Search among crystals that contain potassium for a target maximum zone-centre phonon frequency without LO shift

This search covers 8 crystals that contain potassium. It looks for a maximum zone-centre phonon frequency without LO shift of 1043 cm⁻¹, within 40 cm⁻¹. Each run is a PBEsol calculation in VASP for a single candidate. The candidates and their known mean atomic masses are as follows.

| candidate | structure | mean atomic mass (u) |
|---|---|---|
| K2PtI6 | P4/mnc | 115.0 |
| K2ZnH4 | I4/mmm | 21.1 |
| KCuAgI3 | Pmm2 | 98.5 |
| KInBrCl | P4mm | 67.3 |
| KCaZrNbO6 | F-43m | 35.9 |
| KV2HO6 | R3 | 23.8 |
| KZnSb | P6_3/mmc | 75.4 |
| KClO3 | Pnma | 24.5 |

Among crystals that contain potassium, a higher mean atomic mass mostly goes with a lower maximum zone-centre phonon frequency without LO shift. Earlier results show this. The search uses it as a guide. Run 1: KClO3. Result: 959 cm⁻¹. The value lies below the target. So the next candidate should have a lower mean atomic mass. K2ZnH4 is chosen, at 21.1 u. Its result is 1052 cm⁻¹. This is the crystal looked for. The search concludes.